Finding the thickness of a hydrogen-capped film with (110) faces that gives SiC (zinc blende) the wanted minimum direct gap

At which thickness of a hydrogen-capped film with (110) faces does SiC (zinc blende) have a minimum direct gap of 1.573 eV? We accept a deviation of 0.040 eV. The calculations use PBE in VASP. Before these calculations, the structures were relaxed with a different method, PBEsol. Only the settings 6.2, 10.8, 15.4 and 20 Å can be used for the runs.

First we calculate at 6.2 Å. This gives 2.445 eV.

The result of the first run, at an end setting, is too high. This leaves settings on one side only. So 10.8 Å is the next choice. It gives 1.896 eV.

Right direction, too small a step. We continue to 15.4 Å. The result is 1.692 eV.

The step helped, but not enough. The next run is further on, at 20 Å. It gives 1.586 eV.

This is close enough to 1.573 eV. We stop after four runs.